# Searching crystals of two elements for a target longitudinal speed of sound

The search is among 12 crystals of two elements. The target is a longitudinal speed of sound of 7.473 km/s, within 0.100 km/s. Calculations are made singly, with PET-OMat-S in UPET. Values of mean nearest-neighbour distance from earlier calculations are available for all candidates. They are shown here.

| candidate | structure | mean nearest-neighbour distance (Å) |
|---|---|---|
| HfFe2 | cubic Laves | 2.60 |
| Ti5Co11 | P4mm | 2.48 |
| SrNi5 | P6/mmm | 2.52 |
| ThCo2 | P6/mmm | 2.53 |
| BaB6 | Pm-3m | 1.95 |
| CoSi | P2_13 | 2.31 |
| Si9Pb | R3m | 2.39 |
| Ge5C3 | P3m1 | 2.02 |
| Al3Rh | R-3m | 2.62 |
| Re3W | P4/mmm | 2.72 |
| SnO2 | Pa-3 | 2.11 |
| LiMg7 | P-6m2 | 3.13 |

Among crystals of two elements, a larger mean nearest-neighbour distance has mostly been found together with a lower longitudinal speed of sound. The choice of candidates is guided by this.

1. The first choice is Al3Rh, with a result of 5.994 km/s.
2. Too low a value is found. Next comes CoSi, whose mean nearest-neighbour distance is smaller, at 2.31 Å. The result is 7.485 km/s.

This crystal is accordingly the one looked for, and no further crystals are examined.